To find the biaxial strain in the (100) plane that gives Si7Ge (Amm2) an in-plane stress of 1.323 GPa (within 0.200 GPa), we ran a series of Tersoff calculations in LAMMPS. Only the settings -1, -0.5, +0.5 and +1 % can be used here, so any value in between has to be judged from these runs.

Run 1 is at -1 % and yields -2.026 GPa. At this point the result is too low. It is known that more stretching needs more tensile stress. Following that, the next run uses -0.5 %, and the value there is -1.000 GPa. The last two runs suggest, by a straight line, a setting of about +0.63 %. At +0.5 %, the closest available, the result is 0.963 GPa. The last step went the right way but not far enough. Going further, to +1 %, gives 1.898 GPa. The search ends without a match. Settings +0.5 % and +1 % are adjacent and bracket the target of 1.323 GPa, yet both miss the tolerance. Of the two, +0.5 % comes closest with 0.963 GPa. Interpolating linearly between them puts the target at roughly +0.69 %.